Candidates: 12 crystals of four elements. Target minimum direct gap: 1.82 eV, within 0.06 eV. Method: GLLB-SC in GPAW, one candidate at a time. Structure relaxation used a different method: rev-vdW-DF2.

Each candidate's mean atomic mass is listed below. No calculation is needed for it.

<table>
<tr><th>candidate</th><th>structure</th><th>mean atomic mass (u)</th></tr>
<tr><td>WMo3Te3Se5</td><td>P3m1</td><td>104.11</td></tr>
<tr><td>WMo3Te5S3</td><td>Pm</td><td>100.49</td></tr>
<tr><td>FeTe2C2N2</td><td>C2/m</td><td>51.87</td></tr>
<tr><td>Sc2GeSb2Se7</td><td>P-3m1</td><td>79.90</td></tr>
<tr><td>Ge2BiSb3Te8</td><td>Pm</td><td>124.31</td></tr>
<tr><td>GeSnBi4Se8</td><td>C2/m</td><td>118.50</td></tr>
<tr><td>GaB5P3N3</td><td>P-6m2</td><td>21.56</td></tr>
<tr><td>Zr3Hf2Se3S7</td><td>P3m1</td><td>72.80</td></tr>
<tr><td>Cu2WSe2S2</td><td>P2</td><td>76.14</td></tr>
<tr><td>Ga2B2AsN3</td><td>Pmm2</td><td>34.75</td></tr>
<tr><td>WMoTe2Se2</td><td>P3m1</td><td>115.49</td></tr>
<tr><td>WMoSe3S</td><td>P3m1</td><td>91.46</td></tr>
</table>

Earlier results for crystals of four elements show a trend. Those with a higher mean atomic mass mostly have a smaller minimum direct gap. This guides the choice.

The opening candidate, WMo3Te5S3, yields 1.26 eV. The result is too low. Next is Zr3Hf2Se3S7, with a lower mean atomic mass (72.80 u). It gives 1.83 eV. This is the crystal sought. The search ends after two runs.